Using VASP with PW91, runs at several values of the pressure are made until the density of TaNbCN (P3m1) is within 0.010 g/cm³ of 11.582 g/cm³. Runs are available only at the following settings: 0, 2.5, 5 and 7.5 GPa.

The first calculation is done at 5 GPa and comes out at 11.494 g/cm³.

So far the result is too low. It is known that pressure raises the density, which points the search toward 7.5 GPa. That run gives 11.579 g/cm³. This is close enough to 11.582 g/cm³, so no further runs are needed.